The aim is to find the pressure at which K4ZnAs2 (R-3m) has a minimum direct gap of 1.247 eV to within 0.010 eV. Each run is an r2SCAN calculation in GPAW. The accessible settings are limited to 0, 0.5, 1 and 1.5 GPa.

The first run, at 0 GPa, gives 1.213 eV.

At the end of the range, the first run fell short of the target. That leaves the settings on one side only. With 1 GPa, the result is 1.341 eV.

The last two runs, joined by a straight line, point to about 0.27 GPa. At 0.5 GPa, the nearest setting available, the result is 1.280 eV.

No available setting reaches the target of 1.247 eV within the tolerance. The target lies between the results at the neighbouring settings 0 GPa and 0.5 GPa, but neither is close enough. The closest is 0.5 GPa, with 1.280 eV. A straight line between the two results reaches 1.247 eV at about 0.25 GPa.